The aim was to find which of 11 sheets that contain selenium has a minimum direct gap of 0.925 eV, within 0.040 eV. Candidates were calculated one after another using vdW-DF-C09 in SIESTA.

The following table reports, for each candidate, the mean nearest-neighbour distance obtained in earlier calculations.

```
candidate,form,mean nearest-neighbour distance (Å)
MoSe2,2 layers,2.55
ZrSeS,3 layers,2.60
MoSeS,"parallel, S over Mo",2.46
HfSeS,single layer,2.58
ZrHf2Se3S3,single layer,2.58
Mo2Te3Se,2 layers,2.65
PtSe2,single layer,2.54
ScSbTe2Se,single layer,2.89
BiSbSe3,"turned 180°, Se over a deeper Se",2.88
ZrHf2Se6,2 layers,2.67
GeBi2Te3Se,single layer,3.00
```

Among sheets that contain selenium, a larger mean nearest-neighbour distance mostly goes with a smaller minimum direct gap, according to earlier results. We use this to guide the search.

The first calculation, for ZrSeS, gave 0.987 eV.

The last result exceeded the target. We therefore moved to a larger mean nearest-neighbour distance and calculated Mo2Te3Se (2.65 Å), obtaining 0.898 eV.

It is therefore the crystal that was looked for. The search required two runs.